The target was a band gap of 5.45 eV for MgTe (zinc blende), with a tolerance of 0.01 eV, and the setting to find was the shear strain between [001] and [110]. All runs used r2SCAN50 in VASP 6.6.1. The structures were not relaxed in these runs, as that had already been done with r2SCAN. The set of settings open to calculation was 0, +2.25, +4.5 and +6.75 %, and nothing else.

I started at 0 %, which gave 5.53 eV. The result from the first run, made at an end setting, was too high. Because no setting existed past that end, the search could only continue in one direction, and +4.5 % gave 5.35 eV. Drawing a straight line through the last two results put the target at roughly +2.0 %, so I ran the closest available setting, +2.25 %. It gave 5.45 eV. The result was within the tolerance, which ended the search after three runs.